The density of states near the Fermi level of crystals that contain strontium compared with a target value

Sought: a crystal among 11 crystals that contain strontium whose density of states near the Fermi level is 0.23 states/eV per atom, within 0.01 states/eV per atom. The density of states near the Fermi level is obtained with LDA in GPAW, for one candidate at a time. The geometries were taken from an earlier relaxation with r2SCAN. The mean atomic mass of each candidate is already known and is listed below.

| candidate | mean atomic mass (u) |
|---|---|
| SrCu2Ge2 (I4/mmm) | 71.99 |
| SrAl2GaAs (P3m1) | 57.25 |
| BaSrNb2O6 (P4/mmm) | 50.68 |
| SrPd2As2 (I4/mmm) | 90.06 |
| SrPt2BiP (I4mm) | 143.55 |
| Sr2ZrRuO6 (P4/mmm) | 46.35 |
| SrPd2BiAs (I4mm) | 116.87 |
| SrPd2SbAs (I4mm) | 99.43 |
| SrCu2P2 (I4/mmm) | 55.33 |
| SrPd2AsP (I4mm) | 81.27 |
| Na4SrCS (P-6m2) | 31.95 |

Among crystals that contain strontium, a higher mean atomic mass has mostly been found together with a higher density of states near the Fermi level in earlier results, and the selection was guided accordingly.

1. The first candidate is SrPd2SbAs, and its density of states near the Fermi level comes out as 0.40 states/eV per atom.
2. Since the value is too high, a candidate with a lower mean atomic mass is chosen. Sr2ZrRuO6 (46.35 u) gives 0.50 states/eV per atom.
3. The result for Sr2ZrRuO6 has moved away from the target, against the rule of thumb, so the mean atomic mass is not all that counts. The search is continued. With the result too high, Na4SrCS is taken next, as its mean atomic mass of 31.95 u is lower. It gives 0.23 states/eV per atom.

The target 0.23 states/eV per atom is thereby met, so this crystal was taken as the one looked for.